We want the biaxial strain in the (001) plane at which Ba3ZrHf2O9 (P4/mmm) has a minimum direct gap of 3.50 eV, within 0.01 eV. The calculations for this are done with PBEsol in VASP. We can only run the calculations at the following settings: -0.5, 0, +0.5 and +1 %. Values in between are not available.

We start at 0 % and get 3.48 eV. That is too low, and one run alone does not tell us which way to go, so we make a second run at -0.5 %. It gives 3.50 eV. This falls within the tolerance, so the search is finished.